Target: a density of 8.002 g/cm³ (tolerance 0.010 g/cm³) for IrMo3O8 (R-3), adjusted through the biaxial strain in the (0001) plane. Method: PET-OMat-S, UPET 0.3.1. Calculations are available only at -2.4, -1.6, -0.8 and 0 %.

At 0 %, the first calculation yields 7.835 g/cm³. Because stretching a crystal usually lowers its density and the present value is too low, setting -1.6 % was taken next. It gave 7.995 g/cm³. This value lies within the tolerance of the target, and the search stops here.